Finding the share of Sn replaced by Hf that gives SnS2 (Fd-3m) the wanted mean nearest-neighbour distance

For SnS2 (Fd-3m), the mean nearest-neighbour distance should come to 2.5711 Å, within 0.0020 Å, and the task is to find the share of Sn replaced by Hf that does this. Calculations are made with PET-MAD-S 1.6 in UPET 0.3.1. The setup allows runs at 0, 25, 50, 75 and 100 %, with no settings in between or beyond these.

At 0 % the result is 2.5791 Å. The starting point was the extreme setting, and the value it produced was too high. Because no setting lies further out, the remaining candidates are all on one side. Running 25 % gives 2.5710 Å. The target of 2.5711 Å is now met within the tolerance, so the search ends after two runs.